Looking among films that contain iodine for one with a given electron affinity

Which of these 9 films that contain iodine has an electron affinity of 4.38 eV, give or take 0.08 eV? One candidate at a time, r2SCAN calculations in the unnamed plane-wave code answer that.

From earlier calculations, the mean nearest-neighbour distance of each candidate is already known:

| candidate | crystal structure | film | mean nearest-neighbour distance (Å) |
|---|---|---|---|
| Rb2SiI5Br(100) | I4mm | 15.8 Å | 2.864 |
| NaIO4(001) | I4_1/a | 5.7 Å | 1.881 |
| CsIBr2(10-10) | R-3m | 14.8 Å | 2.970 |
| BiSb2I2Br(100) | P2_1 | 8.7 Å | 2.820 |
| CuI(110) | zinc blende | 14.8 Å | 2.567 |
| SrBiIO2(100) | Cmcm | 8.8 Å | 2.454 |
| CuAgI2(11-20) | P3m1 | 10.8 Å | 2.624 |
| TlPbI3(110) | Cmcm | 13.1 Å | 3.181 |
| AgIO4(001) | I4_1/a | 8.8 Å | 1.901 |

The choice is guided by a trend seen in earlier results for films that contain iodine: a larger mean nearest-neighbour distance mostly goes with a smaller electron affinity. A first run on CuI(110) yields 2.88 eV. With the last result too low, AgIO4(001) follows (mean nearest-neighbour distance 1.901 Å, which is smaller), and it gives 6.57 eV. Since the result is above the target, I picked SrBiIO2(100), with a larger mean nearest-neighbour distance of 2.454 Å, and got 4.38 eV. With that, the search is over, since this crystal meets the target within tolerance.